Goal: find the share of Au replaced by Co at which the net spin moment per atom of Au (fcc) reaches 0.5 μB, within 0.1 μB. Calculated with PBE in VASP. Settings are limited to 25, 50, 75 and 100 %. Other values cannot be run.

First calculation at 75 % gives 1.3 μB. Too high. One run does not show which way to go. Second run at 25 %: 0.5 μB. This meets the target of 0.5 μB. Done after two runs.